An effective hole mass of 0.31 mₑ, within 0.02 mₑ, is sought among 10 crystals of space group Pmm2. Candidates are calculated one after another with PBE in VASP 6.6.1. The band gap of every candidate is known from earlier calculations. It is listed in the following table.

```
candidate,band gap (eV)
Al3AsP2,1.3
AlGaInAsP2,1.0
Ba2Li2AsP,0.6
B4P3N,0.7
CaCdSeS,1.7
ZnCd3Se4,0.6
Al3Ga3P5N,1.2
MgZn3Se4,1.4
YScAlInN4,1.4
Pb4Te2SeS,0.5
```

In crystals of space group Pmm2, the band gap and the effective hole mass mostly rise together, as earlier results show. Those with a larger band gap thus tend to have a larger effective hole mass. This guided the search.

The search starts with Pb4Te2SeS. The result is 0.13 mₑ.

The result is too low. The next crystal, Ba2Li2AsP, has a larger band gap of 0.6 eV. It yields 0.18 mₑ.

A straight line through the last two results puts the target at a band gap of about 0.9 eV. Of the remaining candidates, AlGaInAsP2 comes nearest, with 1.0 eV. It gives 0.19 mₑ.

This is too low. A crystal with a larger band gap is next. This is Al3Ga3P5N, with a band gap of 1.2 eV. It gives 0.29 mₑ.

This crystal is the one sought. The search needed four runs in total.